A target formation energy sought across crystals with the rock-salt structure that contain selenium

This record addresses the following question: which of 13 crystals with the rock-salt structure that contain selenium has a formation energy of −0.6935 eV/atom, within 0.0900 eV/atom? The formation energy is calculated for one candidate at a time with r2SCAN in GPAW.

For reference, the volumes per atom of the candidates, taken from earlier calculations, are as follows.

```
candidate	volume per atom (Å³)
ZnSe	18.8
LaSe	28.4
SrSe	30.9
GeSe	22.0
YSe	23.8
SnSe	27.2
GaSe	20.3
FeSe	18.1
BaSe	36.9
MgSe	20.5
CdSe	22.9
PbSe	29.4
CuSe	16.7
```

The search draws on a tendency seen in earlier results for crystals with the rock-salt structure that contain selenium, where those with a larger volume per atom mostly have a lower formation energy. YSe is taken first. Its formation energy comes out as −2.0306 eV/atom. Too low, so the search moves to a smaller volume per atom. CuSe, with 16.7 Å³, gives −0.1175 eV/atom. A linear estimate from the last two results places the target near a volume per atom of 18.8 Å³. The closest remaining candidate is ZnSe, at 18.8 Å³, which yields −0.5267 eV/atom. A straight line through the last two results puts the target at a volume per atom of about 19.7 Å³. Of the remaining candidates, GaSe comes nearest (20.3 Å³) and gives −0.4168 eV/atom. The result for GaSe does not follow the rule of thumb and lies further from the target. The volume per atom alone is thus an incomplete guide. As the result exceeds the target, the next candidate should have a larger volume per atom. GeSe, with 22.0 Å³, yields −0.1447 eV/atom. Contrary to the tendency assumed, GeSe gives a result further from the target. Other factors besides the volume per atom evidently play a part. To bring the result down, a crystal with a larger volume per atom is chosen, namely CdSe at 22.9 Å³, and it yields −0.6498 eV/atom. This crystal is the one that was sought, and the search ends here.